Finding the biaxial strain in the (0001) plane that gives ReMo3SeS7 (P3m1) its target strain normal to the plane

At which biaxial strain in the (0001) plane does the strain normal to the plane of ReMo3SeS7 (P3m1) hit −0.410 %, within 0.090 %? We find out by running PBE+D3(BJ) calculations in GPAW. For this study, runs are limited to -2, -1, +1 and +2 %, with nothing in between.

Starting point: −2 %, which gives 1.089 %.

So far the result is too high. We know that a crystal that is stretched in a plane usually gets thinner across it, so that points to +1 % as the next setting. It gives −0.392 %. That result is within the tolerance, which wraps up the search after two runs.